We search 12 crystals with the rock-salt structure for one with an effective electron mass of 0.39 mₑ to within 0.01 mₑ. Candidates are calculated one after another using PBEsol in Quantum ESPRESSO.

As a starting point, the table below gives the band gap of each candidate, taken from earlier calculations.

| candidate | band gap (eV) |
|---|---|
| NaI | 3.6 |
| KH | 3.2 |
| NaCl | 5.0 |
| CaO | 3.6 |
| KI | 3.9 |
| CaSe | 1.9 |
| MgSe | 1.8 |
| BaTe | 1.4 |
| CsBr | 4.3 |
| LiF | 9.1 |
| TlBr | 1.8 |
| RbF | 5.6 |

Among crystals with the rock-salt structure, a larger band gap has mostly gone together with a larger effective electron mass in earlier results, and the choice of candidates is guided by this.

The search begins with RbF. Its effective electron mass is 0.47 mₑ.

The result lies above the target. Moving to a smaller band gap, we calculate NaCl (band gap 5.0 eV) and find 0.39 mₑ.

With this result, the crystal sought has been found, after two runs in total.